**Selection from crystals of space group P2_1/c on the basis of maximum zone-centre phonon frequency without LO shift**

The aim was to find which of 13 crystals of space group P2_1/c has a maximum zone-centre phonon frequency without LO shift of 454.0 cm⁻¹ to within 30.0 cm⁻¹. Candidates were calculated one after another with Quantum ESPRESSO at the PBEsol level. Values of the volume per atom are available from earlier calculations for all candidates and are collected in the following table.

```
candidate  volume per atom (Å³)
HfSe2                    22.422
CdP4                     20.115
HfO2                     11.415
ZrSe2                    22.652
CaMgO4                   11.051
TiGeO4                    9.911
LiBO2                     9.315
ZrO2                     11.630
SnSiO4                    9.836
HfSnO4                   12.364
ZrHfO4                   12.589
OsP4                     15.271
TiO2                      9.548
```

The choice of the next candidate was based on earlier results for crystals of space group P2_1/c, according to which a larger volume per atom is mostly accompanied by a lower maximum zone-centre phonon frequency without LO shift.

The first candidate was SnSiO4, for which a maximum zone-centre phonon frequency without LO shift of 819.5 cm⁻¹ was obtained.

The result lay above the target. Accordingly, a candidate with a larger volume per atom was selected, namely OsP4 (15.271 Å³), which gave 521.8 cm⁻¹.

As the value was too high, CdP4 was taken next because of its larger volume per atom of 20.115 Å³. A value of 468.9 cm⁻¹ was obtained.

Agreement within the tolerance was thereby obtained, and the search among the crystals was ended after three runs.